One at a time, candidates from 10 films with (110) faces are calculated with PET-OMat-S in UPET 0.3.1, until one shows a surface energy of 0.9 J/m² within 0.1 J/m². The table below lists the mean nearest-neighbour distance of every candidate, taken from earlier calculations.

```
candidate	crystal structure	film	mean nearest-neighbour distance (Å)
TiAlCoRh(110)	P4mm	8.5 Å	2.487
TiCo(110)	CsCl type	12.7 Å	2.506
NaCl(110)	rock salt	18.1 Å	2.795
HfCrW2N2(110)	P4mm	4.3 Å	2.094
Fe2Co(110)	Cmme	5.8 Å	2.379
GaCoAgAu(110)	P4mm	8.2 Å	2.549
FeNi2Pt(110)	Pmmm	8.4 Å	2.513
CdCoIrSi(110)	P4mm	4.0 Å	2.430
AlCo2Pt(110)	Pmmm	4.3 Å	2.478
TiGa(110)	P4/mmm	9.8 Å	2.786
```

Earlier results for films with (110) faces show that those with a larger mean nearest-neighbour distance mostly have a lower surface energy. This guides the choice of the next candidate.

1. Starting with FeNi2Pt(110), the surface energy comes out at 1.8 J/m².
2. To bring the value down, a crystal with a larger mean nearest-neighbour distance is chosen: NaCl(110), at 2.795 Å. It gives 0.3 J/m².
3. Too low, so GaCoAgAu(110) is tried next, with a smaller mean nearest-neighbour distance of 2.549 Å. Its result is 0.9 J/m².

That matches the target of 0.9 J/m², and the search stops with this crystal.